The aim is to find, among 12 crystals of space group R3m, one whose maximum zone-centre phonon frequency without LO shift is 925.5 cm⁻¹ to within 20.0 cm⁻¹. Each candidate is calculated in turn with PBE, using GPAW. Below is the mean nearest-neighbour distance of each candidate, as found in earlier calculations.

```json
[
  {"candidate": "Al2SbAs", "mean nearest-neighbour distance (Å)": 2.5413},
  {"candidate": "Si3Sn", "mean nearest-neighbour distance (Å)": 2.4317},
  {"candidate": "Al2CS", "mean nearest-neighbour distance (Å)": 2.0467},
  {"candidate": "SiGe3", "mean nearest-neighbour distance (Å)": 2.4460},
  {"candidate": "MgSiN2", "mean nearest-neighbour distance (Å)": 1.7978},
  {"candidate": "YScN2", "mean nearest-neighbour distance (Å)": 2.1472},
  {"candidate": "AgSbS2", "mean nearest-neighbour distance (Å)": 2.5818},
  {"candidate": "GaBSbAs", "mean nearest-neighbour distance (Å)": 2.2463},
  {"candidate": "Ga2CS", "mean nearest-neighbour distance (Å)": 2.1059},
  {"candidate": "GaAlSb2", "mean nearest-neighbour distance (Å)": 2.6900},
  {"candidate": "Ga2AsP", "mean nearest-neighbour distance (Å)": 2.4262},
  {"candidate": "Sr2ClF3", "mean nearest-neighbour distance (Å)": 2.5295}
]
```

In earlier results for crystals of space group R3m, the ones whose mean nearest-neighbour distance is larger mostly have a maximum zone-centre phonon frequency without LO shift that is lower, so the mean nearest-neighbour distance is a useful guide here.

1. To start, we calculate GaBSbAs and get 590.6 cm⁻¹.
2. Below the target. MgSiN2 has a smaller mean nearest-neighbour distance, 1.7978 Å, and gives 1046.4 cm⁻¹.
3. The result is too high, so the next mean nearest-neighbour distance should be larger. Al2CS has 2.0467 Å. It gives 718.9 cm⁻¹.

No candidate left to try has a mean nearest-neighbour distance between 1.7978 Å and 2.0467 Å, which is where the results so far and the search rule place the wanted crystal. The search therefore ends without finding it. For reference, the closest value was 1046.4 cm⁻¹, for MgSiN2.